At which shear strain between [001] and [110] does the minimum optical phonon frequency of Li2O (antifluorite) reach 406.01 cm⁻¹, within 3.00 cm⁻¹? Calculations with PBEsol in the unnamed code answer this. Runs are available only at 0, +2.25, +4.5 and +6.75 %.

The run at +6.75 % comes first and gives 386.85 cm⁻¹. With the extreme setting, the first result was too low. The search therefore continued on the one remaining side with +2.25 %, which gave 424.21 cm⁻¹. A linear estimate points to roughly +4.4 %, so the next run is at the nearest setting, +4.5 %. It gives 405.22 cm⁻¹. This lies within the tolerance of the target, so the search ends.